Among 9 crystals of three elements, the aim is a mean nearest-neighbour distance of 2.983 Å within 0.030 Å. Candidates are calculated one after another with PET-OMat-S in UPET. Already available for all candidates is the mean atomic mass, listed here.

```
candidate        mean atomic mass (u)
GdScTe2 (R-3m)                 114.35
TaMnC2 (Amm2)                   64.98
Al3Sb2P (P3m1)                  59.24
Ta2VSi6 (C222)                  64.59
NiCuRu2 (Pmmm)                  81.09
NiPdSi2 (P2_1)                  55.32
TaAlN (P4/nmm)                  73.98
Ba3SrBi2 (Immm)                152.93
WMoSi (P3m1)                   102.62
```

Since earlier results for crystals of three elements show a larger mean nearest-neighbour distance mostly where the mean atomic mass is higher, the candidates are chosen with this in mind.

1. First comes Al3Sb2P, whose mean nearest-neighbour distance comes out as 2.547 Å.
2. For NiCuRu2, chosen for its higher mean atomic mass of 81.09 u after a result that was too low, the calculation gives 2.556 Å.
3. Since the result is too low, the next candidate has a higher mean atomic mass. GdScTe2, with 114.35 u, gives 3.001 Å.

That is close enough to 2.983 Å, so the search stops after three runs.